The volume per atom of Hf2CN (P4/mmm) as a function of biaxial strain in the (100) plane

The question considered here is the biaxial strain in the (100) plane at which Hf2CN (P4/mmm) attains a volume per atom of 12.411 Å³, with a tolerance of 0.030 Å³. Calculations with PET-MAD-S 1.6, carried out in UPET 0.3.1, are used to answer it. Calculations are available only at 0, +1, +2 and +3 %.

Initially, a run is made at 0 %. It returns 12.053 Å³.

Because stretching a crystal usually gives it more volume, a value that is too low points to +1 % as the next setting. This run gives 12.228 Å³.

The last two results, joined by a straight line, point to about +2.0 %. The nearest available setting is used, at +2 %, and gives 12.407 Å³.

The result meets the target of 12.411 Å³ within the tolerance, so the search stops after three runs.